The aim is to find the share of Sb replaced by P that gives In2SbAs (P3m1) a mean nearest-neighbour distance of 2.5754 Å, to within 0.0060 Å. We run calculations with PET-OMAD-S+D3(BJ) in UPET 0.3.1 to find it. The runs are limited to 0, 33.3, 66.7 and 100 %.

At 100 %, the first run gives 2.5464 Å.

The search started at one end of the range, and the result was too low. That leaves only the settings on one side. I chose 66.7 % for the next run. The result was 2.5744 Å.

This is within the tolerance of the target, so the search ends.